Determination of the number of layers that yields a prescribed minimum direct gap in SnSeS (P3m1)

The aim is a minimum direct gap of 1.50 eV for SnSeS (P3m1), with a tolerance of 0.03 eV. The required number of layers is located by a series of HSE06@PBE calculations in GPAW. Prior to these calculations, the structures were relaxed with PBE+D3(BJ). The settings considered here are restricted to 1, 2, 3 and 4 layers.

Starting at 3 layers, the calculation gives 1.68 eV. As the value lies above the target and one run alone does not indicate the trend, 4 layers is tried next, giving 1.49 eV. This lies within the tolerance, and the search was concluded after two runs.